A crystal with a set Sommerfeld coefficient among crystals of two elements

8 crystals of two elements are candidates. Target Sommerfeld coefficient: 1.37 mJ/(K²·mol of atoms), within 0.05 mJ/(K²·mol of atoms). Each is calculated in turn with PBEsol+DMFT in w2dynamics 1.1.5 on the bands of Quantum ESPRESSO 7.5. Structures were relaxed beforehand with r2SCAN. The calculations assume a paramagnet at 600 K.

From earlier calculations, the candidates have the following quasiparticle mass enhancements.

| candidate | structure | mass enhancement |
|---|---|---|
| Ta3Ru | Fm-3m | 1.04 |
| TiAu | P4/nmm | 1.15 |
| TiRu | CsCl type | 1.12 |
| NbGe2 | I4/mmm | 1.07 |
| Ni3Sn | Cu3Au type | 1.60 |
| W3Mo | Cmcm | 1.02 |
| CrB | Cmcm | 1.26 |
| NbO2 | rutile | 1.17 |

For crystals of two elements, earlier results link a larger quasiparticle mass enhancement mostly to a larger Sommerfeld coefficient, which guides the next choice. First candidate: Ni3Sn, Sommerfeld coefficient 2.28 mJ/(K²·mol of atoms). To bring the result down, CrB was tried, having a smaller quasiparticle mass enhancement of 1.26. It gives 2.06 mJ/(K²·mol of atoms). This is too high, so a crystal with a smaller quasiparticle mass enhancement is taken next: Ta3Ru, whose quasiparticle mass enhancement is 1.04. It gives 1.35 mJ/(K²·mol of atoms). This crystal meets the target of 1.37 mJ/(K²·mol of atoms) within tolerance. Search ends.